Screening crystals of space group I4/mmm that contain aluminium by linear thermal expansion coefficient at 300 K

We want a crystal with a linear thermal expansion coefficient at 300 K of 18.33 ×10⁻⁶/K, within 0.40 ×10⁻⁶/K, from a list of 14 crystals of space group I4/mmm that contain aluminium. Method: PET-OMAD-S, program: UPET 0.3.1, one candidate per run.

Each candidate's Debye temperature is known from previous calculations and listed below.

| candidate | elastic Debye temperature (K) |
|---|---|
| Sc2AlN3 | 940.9 |
| Al3Ru2 | 517.9 |
| Al4Cu | 410.6 |
| Ti4Al3Cu | 461.4 |
| Al3Ag | 308.8 |
| Sc3AlN4 | 923.7 |
| Al2Ru | 574.5 |
| Al2GaN3 | 941.8 |
| TiAl4 | 452.5 |
| Sc2AlIn5 | 253.9 |
| V2Al | 477.5 |
| HfAl3 | 455.9 |
| Al2Os | 479.1 |
| BaAl4 | 314.4 |

For crystals of space group I4/mmm that contain aluminium, past results show Debye temperature and linear thermal expansion coefficient at 300 K mostly moving in opposite directions: a higher Debye temperature, a smaller linear thermal expansion coefficient at 300 K. That steers the search. Starting with Sc2AlN3: 11.10 ×10⁻⁶/K. That falls short. Trying a lower Debye temperature with Al2Ru (574.5 K) gives 8.95 ×10⁻⁶/K. That went the wrong way for Al2Ru. Debye temperature clearly isn't the whole story, but the search goes on. Since the value fell short of the target, Al3Ag, with a lower Debye temperature of 308.8 K, was calculated next, yielding 26.16 ×10⁻⁶/K. Linear estimate: a Debye temperature of about 429.7 K. The nearest remaining candidate is Al4Cu at 410.6 K, which gives 14.67 ×10⁻⁶/K. From a straight line through the last two results, we'd want a Debye temperature near 378.2 K. BaAl4 comes nearest (314.4 K) and gives 18.51 ×10⁻⁶/K. BaAl4 does it, with 18.51 ×10⁻⁶/K. That is five runs in total.